The aim is to find the biaxial strain in the (100) plane at which the strain normal to the plane of TaP (I4_1md) reaches 2.370 %, within 0.200 %. Calculations with MACE-MPA-0 in MACE are used to answer this. Runs can be carried out at -3, -1.5, +1.5 and +3 %, and at no other settings.

The search begins at +1.5 %, where the result is -1.014 %.

It is known that a crystal that is stretched in a plane usually gets thinner across it. With the current value too low, the search therefore continues at -1.5 %, where the result is 1.131 %.

A linear estimate based on the last two results gives about -3.2 %. At -3 %, the nearest available setting, the value is 2.427 %.

That value is acceptable, and the search is complete.